**Which biaxial strain in the (001) plane gives Al6CoPtRu4 (P4/mmm) the right in-plane stress**

At which biaxial strain in the (001) plane does Al6CoPtRu4 (P4/mmm) reach an in-plane stress of -3.77 GPa, within 0.40 GPa? We answer that by running PBEsol calculations in VASP 6.6.1. We can only run it at -1, -0.5, +0.5 and +1 %, so those are the settings to pick from.

First try: +1 %, which gives 3.43 GPa. So far the result is too high. The physics helps here: more stretching needs more tensile stress. Following that, we pick -0.5 %, which comes out at -1.77 GPa. A straight line through the last two runs hits the target at about -1.08 %. The nearest setting we can use is -1 %, which gives -3.61 GPa. -1 % works, giving -3.61 GPa. We needed three runs to get there.